## The strain along [0001] under uniaxial stress that gives W4MoN5 (P-6m2) a chosen transverse strain

The target is a transverse strain of 0.324 % for W4MoN5 (P-6m2), within 0.030 %. The setting to vary is strain along [0001] under uniaxial stress. Each run uses r2SCAN in VASP. The settings at which a calculation may be performed are restricted to -1, -0.5, +0.5 and +1 %.

At +1 %, the first run yields -0.269 %. So far the result was too low. It is known that a crystal that is stretched in one direction usually shrinks across it. That pointed to -0.5 % as the next setting. The run gave 0.166 %. The last two runs give a straight line. That line hits the target at roughly -1.04 %. So the next run is at -1 %. It yields 0.324 %. The target is 0.324 %, and this is within the tolerance. We stop here.

All runs are collected in the table below. The order is the order of calculation.

| strain (%) | transverse strain (%) |
|---|---|
| 1 | -0.269 |
| -0.5 | 0.166 |
| -1 | 0.324 |